Using PET-MAD-S 1.6 in UPET 0.3.1, I went through 11 crystals of space group R3m that contain sulfur one at a time to find one with a density of 5.31 g/cm³, allowing 0.10 g/cm³.

For every candidate the mean atomic mass was already available, as listed below.

```
candidate	mean atomic mass (u)
AgGePS	60.9
Ge4SeS7	49.5
ZrTiCS	45.8
CdPbTeS	119.8
SrPbS3	78.2
HfSeS	96.5
Cd5TeS4	81.8
Zn5Se2S3	58.1
SrSnS3	60.5
SrGeS3	51.3
AgBiS2	95.2
```

For crystals of space group R3m that contain sulfur, a higher mean atomic mass had mostly gone with a higher density in earlier results. I chose candidates with that in mind.

I started with SrSnS3, which gave 4.15 g/cm³. The result was below the target, so the next candidate needed a higher mean atomic mass. I chose SrPbS3 (78.2 u), which gave 5.23 g/cm³. The result was within the tolerance, so the search among the crystals ended here after two runs.